**A target maximum atomic spin moment among crystals of two elements**

Which of 12 crystals of two elements has a maximum atomic spin moment of 2.739 μB, within 0.200 μB? We calculate the maximum atomic spin moment for one candidate at a time, with LDA (VWN) in FLEUR MaX-R8.1. PBE provides the relaxed structures. The calculations here start from them. The table below shows the density of states near the Fermi level for each candidate, taken from earlier calculations.

| candidate | structure | DOS within 0.2 eV of the Fermi level (states/eV per atom) |
|---|---|---|
| ZrCu | CsCl type | 1.396 |
| CoRu4 | P-3m1 | 0.933 |
| Ni5Pd | P-6m2 | 2.096 |
| MnIr | P4/mmm | 1.080 |
| VAg3 | Cu3Au type | 0.760 |
| AlCo | R-3m | 0.907 |
| MnTe | rock salt | 0.763 |
| FeNi3 | Cu3Au type | 0.791 |
| Co2Cu | P4/mmm | 1.505 |
| NdSe | rock salt | 5.912 |
| MnS | rock salt | 0.606 |
| LuRu5 | P6/mmm | 1.915 |

For crystals of two elements, earlier results link the two properties: when the density of states near the Fermi level is higher, the maximum atomic spin moment is mostly smaller. We choose candidates with this in mind.

The search begins with LuRu5, at a maximum atomic spin moment of 0.000 μB. Below the target. Next comes MnS, with a lower density of states near the Fermi level of 0.606 states/eV per atom. It gives 3.917 μB. A straight line through the last two results puts the target at a density of states near the Fermi level of about 1.000 states/eV per atom. CoRu4 comes nearest among those left, with 0.933 states/eV per atom. It gives 1.448 μB. We draw a straight line through the last two points. It predicts the target near a density of states near the Fermi level of 0.762 states/eV per atom. The closest remaining candidate is MnTe (0.763 states/eV per atom). Its result is 4.104 μB. The result lies above the target. The next candidate needs a higher density of states near the Fermi level. We take AlCo (0.907 states/eV per atom) and get 1.314 μB. Too low. FeNi3 has a lower density of states near the Fermi level, 0.791 states/eV per atom. Its result is 2.850 μB. This crystal fits the target of 2.739 μB. We end the search here.